We run LAMMPS 22 Jul 2025 with rigid-ion Morse at several values of the biaxial strain in the (110) plane until the in-plane stress of Zr3TiO8 (I-42m) lies within 0.7 GPa of 5.3 GPa. The setup permits runs at -2, -1, +1 and +2 %. No intermediate or further settings enter the calculation.

The first run, at +1 %, gives 3.0 GPa. So far the value is too low. We know that more stretching needs more tensile stress. The next run therefore uses +2 % and returns 5.5 GPa.

With this result inside the tolerance around the target of 5.3 GPa, the search concludes after two runs. Between the runs, linear interpolation puts the exact value of 5.3 GPa near +1.92 %.